### The density of HfTaNb2N4 (C2/m) as a function of strain along [100] under uniaxial stress, and where it meets the target

The aim here is a density of 11.344 g/cm³ for HfTaNb2N4 (C2/m), accurate to 0.007 g/cm³, and the setting to vary is the strain along [100] under uniaxial stress. All runs use PBE in VASP. We should keep in mind that runs can only be made at the following settings: -2, -1, 0, +1 and +2 %.

At +1 %, the starting point, the result is 11.242 g/cm³. The value so far is too low. Since stretching a crystal usually lowers its density, the next setting should lie on the side this indicates, and so we take 0 %, which gives 11.278 g/cm³. Treating the last two runs as lying on a straight line, the target falls at about -1.8 %. At -2 %, the nearest available setting, we find 11.348 g/cm³. That meets the tolerance, and we can stop after three runs.

The following table gathers the runs from the preceding steps, kept in their original order.

```
strain (%)  density (g/cm³)
1                    11.242
0                    11.278
-2                   11.348
```